# A search of crystals that contain mercury for a given formation energy

Given 11 crystals that contain mercury, we look for one whose formation energy equals −0.69 eV/atom within 0.02 eV/atom, calculating candidates one by one with PBEsol in Quantum ESPRESSO. From earlier calculations, the candidates have the following volume per atom:

```json
[
  {"candidate": "HgPbTe2 (P6_3mc)", "volume per atom (Å³)": 39.81},
  {"candidate": "Zn5HgS6 (Pm)", "volume per atom (Å³)": 20.10},
  {"candidate": "BaSrHg10 (P6/mmm)", "volume per atom (Å³)": 26.51},
  {"candidate": "AuHgPbAs2 (Cm)", "volume per atom (Å³)": 23.63},
  {"candidate": "Al4FeHgSe8 (F-43m)", "volume per atom (Å³)": 21.72},
  {"candidate": "ZnHgSnSe2S2 (C2)", "volume per atom (Å³)": 25.19},
  {"candidate": "Hg4Se3S (P3m1)", "volume per atom (Å³)": 28.06},
  {"candidate": "HgSnPbS3 (P3m1)", "volume per atom (Å³)": 23.08},
  {"candidate": "Hg2PF (R3m)", "volume per atom (Å³)": 23.11},
  {"candidate": "HgS (R3m)", "volume per atom (Å³)": 25.47},
  {"candidate": "HgTe (wurtzite)", "volume per atom (Å³)": 34.80}
]
```

The choice is guided by a trend seen in earlier results for crystals that contain mercury: a larger volume per atom mostly comes with a higher formation energy.

We begin with HgSnPbS3 and obtain −0.36 eV/atom.

The result exceeds the target. We therefore choose Zn5HgS6, whose volume per atom is smaller (20.10 Å³), and obtain −0.70 eV/atom.

The result meets the target of −0.69 eV/atom, so this is the crystal that was looked for.